# A crystal with the target minimum direct gap among crystals of space group P6_3/mmc

Which of 12 crystals of space group P6_3/mmc has a minimum direct gap of 1.7 eV, within 0.1 eV? To answer this, I calculated the minimum direct gap of one candidate after another with rev-vdW-DF2 in VASP.

Each candidate's volume per atom was already available from earlier calculations. I list them here.

\begin{tabular}{lr}
\hline
candidate & volume per atom (Å³) \\
\hline
Si & 20.284 \\
WO2 & 11.623 \\
MoS2 & 17.840 \\
InTe & 36.337 \\
BiF5 & 17.793 \\
PF5 & 13.057 \\
MoTe2 & 25.349 \\
GaP & 24.715 \\
SbF5 & 16.532 \\
ScN & 13.379 \\
AsF5 & 14.562 \\
PbSe & 35.955 \\
\hline
\end{tabular}

For crystals of space group P6_3/mmc, earlier calculations show that the minimum direct gap mostly falls as the volume per atom rises: a larger volume per atom usually comes with a smaller minimum direct gap. This guided my choice.

Starting with Si, I obtain 1.0 eV. The value is below the target. Moving to a smaller volume per atom, I calculated BiF5, whose volume per atom is 17.793 Å³, and found 2.0 eV. Drawing a straight line through the two most recent results gives a volume per atom of roughly 18.540 Å³. I therefore calculated MoS2 (17.840 Å³), the nearest candidate left, and obtained 1.7 eV. This crystal is therefore the one I was looking for.